Calculations with SIESTA, using LDA, are employed to determine the pressure at which the density of Al2AsP (R3m) equals 3.322 g/cm³ to within 0.030 g/cm³. Calculations are, however, available only at 0, 2, 4 and 8 GPa, so the answer must be drawn from these settings alone.

At 4 GPa, the calculation yields 3.241 g/cm³.

Because pressure raises the density, a value that is too low indicates which side of the range to explore. The next run, at 8 GPa, yields 3.369 g/cm³.

The search ends without success. Settings 4 GPa and 8 GPa are adjacent and bracket the target of 3.322 g/cm³, yet both results fall outside the tolerance. Of these, 8 GPa comes closest, giving 3.369 g/cm³, and a straight line between the two results would meet the target at roughly 6.5 GPa.